Runs with r2SCAN in VASP are used to find the pressure at which ZrNb3Al2C2 (P3m1) has a lattice parameter c of 14.04 Å, to within 0.01 Å. Calculations are available only at the following settings: 0, 1.5, 3 and 6 GPa.

The first run, at 0 GPa, gives 14.13 Å.
It is known that pressure usually shortens the lattice parameters. With the current value too high, the next run therefore uses 1.5 GPa and returns 14.08 Å.
A straight line through the last two runs reaches the target at about 2.7 GPa. The nearest available setting is 3 GPa, which gives 14.04 Å.
That is close enough to 14.04 Å, and no further runs are made. In total three runs were needed.

All of the runs mentioned so far are collected below, in the sequence in which they were made.

| pressure (GPa) | c (Å) |
|---|---|
| 0 | 14.13 |
| 1.5 | 14.08 |
| 3 | 14.04 |